### Finding the biaxial strain in the (0001) plane that gives NbSiC2 (P3m1) a set in-plane stress

Goal: an in-plane stress of -3.873 GPa ± 0.700 GPa for NbSiC2 (P3m1), by varying the biaxial strain in the (0001) plane. Calculations: PET-OMAD-S, UPET. Runs can be made at -2, -1, +1 and +2 % only.

The first run, at +2 %, gives 6.584 GPa. The value is too high. Since more stretching needs more tensile stress, the next setting is +1 %, which gives 3.364 GPa. Drawing a straight line through the last two results gives roughly -1.2 %. The closest setting, -1 %, yields -3.662 GPa. This lies within the tolerance. Done after three runs.